Which of 14 crystals of space group Cm that contain germanium has a band gap of 0.457 eV, within 0.100 eV? To answer this, we run PBE calculations in CP2K, one candidate at a time. Before these calculations, we relax the crystal structures with PBEsol.

For every candidate, the mean atomic mass is already known. The table shows these values.

| candidate | mean atomic mass (u) |
|---|---|
| NbW2SiGe5 | 95 |
| SiGe3Sn2 | 81 |
| Ti3GeO8 | 29 |
| PdPtSiGe | 101 |
| GeB12C2 | 15 |
| TiW2Si3Ge3 | 80 |
| SiGe | 50 |
| NbW3Si6Ge2 | 80 |
| Ge4TeSeS2 | 70 |
| Zr3GeO8 | 40 |
| CdGe2SnN4 | 54 |
| Si6GeC3 | 28 |
| Hf3GeO8 | 61 |
| Zr2HfSi2GeN8 | 43 |

To choose the next candidate, I rely on earlier results for crystals of space group Cm that contain germanium: those with a higher mean atomic mass mostly have a smaller band gap.

We start with GeB12C2, whose band gap comes out at 2.305 eV. Because the result is too high, we move to a higher mean atomic mass and choose CdGe2SnN4 (54 u). Its result is 0.271 eV. From a linear estimate based on the last two results, we expect the target near a mean atomic mass of 50 u. The nearest remaining candidate is SiGe, at 50 u, which yields 0.525 eV. The result falls within the tolerance, so this is the crystal the search is after.